### Locating the biaxial strain in the (001) plane at which MgZnCd2Te4 (I-4) attains a given in-plane stress

We sought the biaxial strain in the (001) plane at which the in-plane stress of MgZnCd2Te4 (I-4) reaches -0.44 GPa to within 0.04 GPa, using PBE calculations in VASP 6.6.1. Runs are available at -1, -0.5, +0.5 and +1 % and at no other settings.

We began at +0.5 %, which yielded 0.21 GPa. The value obtained so far was too high. Since more stretching needs more tensile stress, the next run used -1 %, which gave -0.43 GPa. The result is within the tolerance, and no further runs were needed. In total the search took two runs.